This search looks among 11 selenium-doped crystals for a maximum gap near the Fermi level of 2.434 eV within 0.070 eV. Candidates are taken one by one, and each is calculated with r2SCAN+D4 in the unnamed plane-wave code. The distance to the site's neighbours of each candidate is known from earlier calculations and is listed in the table below.

| candidate | crystal structure | defect | mean distance to neighbours (Å) |
|---|---|---|---|
| AlIn4As2P3 | R3m | Se-doped, cell of 30 atoms | 2.72 |
| CaCu2S2 | P-3m1 | Se-doped, cell of 45 atoms | 2.48 |
| In2S3 | R-3c | Se-doped, cell of 40 atoms | 2.71 |
| Ga3AsP2 | Cm | Se-doped, cell of 36 atoms | 2.53 |
| SbS2 | – | Se-doped, sheet, cell of 30 atoms | 2.55 |
| ZnAl2O4 | spinel | Se-doped, cell of 28 atoms | 2.31 |
| In3AsP2 | P3m1 | Se-doped, cell of 24 atoms | 2.74 |
| CuInS2 | I-42d | Se-doped, cell of 32 atoms | 2.68 |
| Al2In2SbAs3 | Pmm2 | Se-doped, cell of 32 atoms | 2.66 |
| AlAgO2 | R-3m | Se-doped, cell of 52 atoms | 2.34 |
| Ag3AsS4 | Pmn2_1 | Se-doped, cell of 32 atoms | 2.58 |

Among selenium-doped crystals, a larger distance to the site's neighbours has mostly gone with a smaller maximum gap near the Fermi level in earlier results. This guides which candidate to try next.

The search begins with Se-doped CaCu2S2, for which the maximum gap near the Fermi level is 1.646 eV.

This is too low, so we move to a crystal with a smaller distance to the site's neighbours: Se-doped ZnAl2O4, with 2.31 Å. It gives 2.939 eV.

A linear estimate from the last two results places the target near a distance to the site's neighbours of 2.38 Å. The nearest remaining candidate is Se-doped AlAgO2 (2.34 Å), which yields 1.729 eV.

The outcome of this search is negative. Based on the results in hand and on the rule that steered the choice of candidates, we expected the right crystal to have a distance to the site's neighbours somewhere between 2.31 Å and 2.34 Å. The remaining candidates all lie outside that range, so no further run was set up. Of the crystals computed, Se-doped ZnAl2O4 gave the nearest value, 2.939 eV.